For TaNbTe5 (Pm), we search for the pressure that gives a lattice parameter a of 5.4601 Å, within 0.0100 Å, using PBE as implemented in VASP 6.6.1. We compute this quantity only at 0, 2, 4 and 6 GPa.

Starting at 6 GPa, we obtain a value of 5.3457 Å. With the current value too low, we turn to 2 GPa, because pressure usually shortens the lattice parameters. This run yields 5.4610 Å. This run satisfies the tolerance and completes the search.